**Finding the strain along [100] under uniaxial stress at which SiO2 (C222_1) reaches a target band gap**

For SiO2 (C222_1), the question was which strain along [100] under uniaxial stress would bring the band gap to 5.543 eV, within 0.007 eV. Runs with PBE in VASP were made to settle it. Runs could be carried out only at -2.4, -1.2, 0, +1.2 and +2.4 %, so the search was restricted to these settings.

Starting at 0 %, we found 5.527 eV.

As the first value was too low and its trend unknown, a second run was made at +1.2 %, which gave 5.495 eV.

The result had moved away from the target, so -1.2 %, on the opposite side, was tried next, with 5.547 eV as the result.

The value was within the tolerance of the target, which ended the search.

By interpolation, the setting for exactly 5.543 eV was about -0.96 %.